**Finding the share of Zn replaced by Cd that gives ZnTe (zinc blende) the volume per atom we want**

Here we're looking for the share of Zn replaced by Cd that gives ZnTe (zinc blende) a volume per atom of 30.14 Å³, within 0.30 Å³. The calculations are done with LDA in VASP 6.6.1. Keep in mind that the choices are 0, 25, 50, 75 and 100 %. We can't do a run at any other setting.

The first run, at 25 %, gives 28.53 Å³. That's too low, and from one run we can't tell which way to go, so we try 0 %. It gives 27.08 Å³. From a straight line through the last two runs, the target should be around 53 %. We run at 50 %, the nearest available setting, and get 29.99 Å³. This is close enough to 30.14 Å³, within the tolerance, so the search is done after three runs.